On the lattice parameter a of crystals of the Cu3Au type and the search for a target value

To identify which of 9 crystals of the Cu3Au type has a lattice parameter a of 4.828 Å within 0.030 Å, we compute the lattice parameter a of individual candidates sequentially with PBE+D3 in CP2K. Known values of mean atomic mass for the candidates are given below.

```json
[
  {"candidate": "AlCu3", "mean atomic mass (u)": 54.4},
  {"candidate": "CaBi3", "mean atomic mass (u)": 166.8},
  {"candidate": "LuIn3", "mean atomic mass (u)": 129.9},
  {"candidate": "LaIn3", "mean atomic mass (u)": 120.8},
  {"candidate": "AgAs3", "mean atomic mass (u)": 83.2},
  {"candidate": "AgSb3", "mean atomic mass (u)": 118.3},
  {"candidate": "LaPb3", "mean atomic mass (u)": 190.1},
  {"candidate": "AgSn3", "mean atomic mass (u)": 116.0},
  {"candidate": "LaBi3", "mean atomic mass (u)": 191.5}
]
```

Among crystals of the Cu3Au type, previous calculations indicate that a higher mean atomic mass generally accompanies a larger lattice parameter a, and the selection is made accordingly.

The initial candidate, LaBi3, returns a lattice parameter a of 5.000 Å.

This result is too high, so a crystal with a lower mean atomic mass is chosen next: CaBi3, with a mean atomic mass of 166.8 u. It gives 4.972 Å.

With the result too high, LuIn3 is selected for its lower mean atomic mass (129.9 u). Its calculated value is 4.571 Å.

The search ends without a crystal meeting the target of 4.828 Å. Given the computed values and the selection rule, a suitable crystal should have a mean atomic mass in the range 129.9 u to 166.8 u, yet no untried candidate lies in that range. The nearest value, 4.972 Å, was obtained for CaBi3.